For Si (diamond), the biaxial strain in the (001) plane is sought at which its density comes to 2.41 g/cm³, within 0.01 g/cm³, by means of PBE calculations performed with CP2K. Calculations are available only at -3.6, -2.4, -1.2 and 0 %, so the answer can be given only in terms of these settings.

Starting at 0 %, the first run returns 2.29 g/cm³.

The value obtained so far is too low, and since stretching a crystal usually lowers its density, the next run was placed at -1.2 %, which gave 2.33 g/cm³.

A linear estimate from the two latest runs gives about -3.6 % for the target, and the nearest available setting, -3.6 %, produces 2.40 g/cm³.

The search concludes at -3.6 % with a value of 2.40 g/cm³, meeting the target of 2.41 g/cm³ after three runs.

The runs described above are collected in the table below, in the order in which they were carried out.

```
strain (%),density (g/cm³)
0,2.29
-1.2,2.33
-3.6,2.40
```